Among 9 crystals of three elements, we seek one whose band gap is 2.39 eV, to within 0.10 eV. Each candidate is calculated in turn with LDA, using CP2K. Before these calculations, the structures were relaxed with a different method, PBEsol. The mean atomic mass of each candidate is already known and is listed below.

| candidate | mean atomic mass (u) |
|---|---|
| Cr2TeSe (Amm2) | 77.6 |
| ZnGeN2 (Pna2_1) | 41.5 |
| YAl4N5 (I4/m) | 26.7 |
| MnCo2Sb (Heusler) | 73.6 |
| GaHO2 (Pnma) | 25.7 |
| Fe3NiB4 (Imm2) | 33.7 |
| Ni2SiGe (Pmc2_1) | 54.5 |
| LaY3O6 (Cm) | 50.2 |
| Ca3Mn2O7 (Cmcm) | 28.5 |

For crystals of three elements, earlier results indicate that the band gap is mostly smaller where the mean atomic mass is higher. The choice of candidate is guided accordingly.

1. The first calculation, for Ca3Mn2O7, yields a band gap of 0.29 eV.
2. This is too low, so a crystal with a lower mean atomic mass is taken next: GaHO2, with a mean atomic mass of 25.7 u. It gives 3.56 eV.
3. Since the value is too high, the next candidate should have a higher mean atomic mass. We choose YAl4N5 (26.7 u), which gives 2.35 eV.

The result matches the target of 2.39 eV within the tolerance, so this is the crystal we were looking for.